# Matching a prescribed band gap within a set of crystals that contain sulfur

One at a time, 13 crystals that contain sulfur are calculated with mBJ in VASP until one gives a band gap of 2.55 eV within 0.20 eV. Before the present calculations, each structure was relaxed with PBEsol.

The table below lists the known mean atomic mass of every candidate.

| candidate | mean atomic mass (u) |
|---|---|
| Ta3VS10 (P-4) | 65.31 |
| Li2H2SO5 (P2_1) | 12.80 |
| ZnHgSiSe2S2 (P-4) | 73.73 |
| Sn3SeS2 (Immm) | 83.20 |
| SrCd4S5 (R-3m) | 69.76 |
| LiLu4CuAg2S8 (Cm) | 77.66 |
| Zn8SeS7 (P3m1) | 51.65 |
| Cu3TeS3Cl (R3m) | 56.23 |
| Mg8Te3Se4S (R-3m) | 57.82 |
| Cs4H4Se3SO16 (P1) | 37.88 |
| Li2YBiS4 (C2/m) | 55.00 |
| Ag3AuS2 (Ibam) | 97.45 |
| Pb2TeS (R-3m) | 143.51 |

Among crystals that contain sulfur, a higher mean atomic mass has mostly gone with a smaller band gap in earlier results. The choice of candidates follows this trend.

The calculation for SrCd4S5 comes first and returns 2.27 eV.

Next is Ta3VS10, whose mean atomic mass of 65.31 u is lower. Its result is 0.65 eV.

This departure for Ta3VS10 shows that mean atomic mass does not fully determine the outcome. We continue with the remaining candidates. Since the value is too low, Cs4H4Se3SO16 is tried next, having a lower mean atomic mass of 37.88 u. It yields 6.10 eV.

A straight line through the last two results puts the target at a mean atomic mass of about 55.75 u. Closest among those left is Cu3TeS3Cl (56.23 u), which gives 0.97 eV.

The linear estimate for mean atomic mass is about 50.58 u. Of the remaining candidates, Zn8SeS7 (51.65 u) is nearest and returns 3.14 eV.

Since the value is too high, Li2YBiS4 is tried next, having a higher mean atomic mass of 55.00 u. It yields 2.64 eV.

The result matches the target of 2.55 eV, so this crystal is the one sought.